## In5AsP4 (I-4m2): setting the strain normal to the plane by biaxial strain in the (001) plane

At which biaxial strain in the (001) plane does the strain normal to the plane of In5AsP4 (I-4m2) reach 1.019 %, within 0.200 %? Calculations with PET-MAD-S 1.6+D3(BJ) in UPET 0.3.1 answer this. Runs are possible only at -1.5, -0.75, +0.75 and +1.5 %.

Starting at +0.75 % yields -0.902 %. The value so far is too low. Since a crystal that is stretched in a plane usually gets thinner across it, the next run moves to -1.5 %, which gives 1.766 %.

Following a straight line through the last two runs leads to about -0.87 %. At -0.75 %, nearest to that, the result is 0.890 %. Target reached: -0.75 % gives 0.890 %, close enough to 1.019 %, after three runs in all.